The question is at which biaxial strain in the (0001) plane the strain normal to the plane of Al2InN3 (P-3m1) comes to -0.576 %, within 0.060 %. It was answered by calculations with PBE using VASP. Calculations can be performed only at the following settings: -2, -1, +1 and +2 %.

At +1 %, the first calculation yielded -0.298 %. The result up to this point was too high. This, together with the fact that a crystal that is stretched in a plane usually gets thinner across it, led to +2 % being calculated next, and -0.588 % was obtained. This lies within the tolerance, and the search was ended after two runs.